**Finding a crystal with a given effective hole mass among crystals with the wurtzite structure**

The aim is to identify, among 8 crystals with the wurtzite structure, one with an effective hole mass of 0.466 mₑ (within 0.010 mₑ), calculating candidates one after another with PBE+D3(BJ) in GPAW.

The band gap of each candidate, known from earlier calculations, is listed in the following table.

| candidate | band gap (eV) |
|---|---|
| GaP | 1.36 |
| GaN | 1.72 |
| ZnO | 0.77 |
| CdTe | 0.79 |
| MgTe | 2.60 |
| MgO | 3.52 |
| GaAs | 0.39 |
| CdSe | 0.63 |

For crystals with the wurtzite structure, earlier results indicate that the effective hole mass is mostly larger where the band gap is larger. This relation was used to choose candidates. Calculation starts with CdSe, which gives 0.190 mₑ. Since the value falls short, a candidate with a larger band gap comes next. That is GaN (1.72 eV), which gives 0.369 mₑ. A linear estimate from the last two results places the target near a band gap of 2.31 eV, so MgTe, at 2.60 eV the closest among those left, is calculated next. It yields 0.464 mₑ. Because this result lies within the tolerance, this crystal is the one sought, identified after three runs.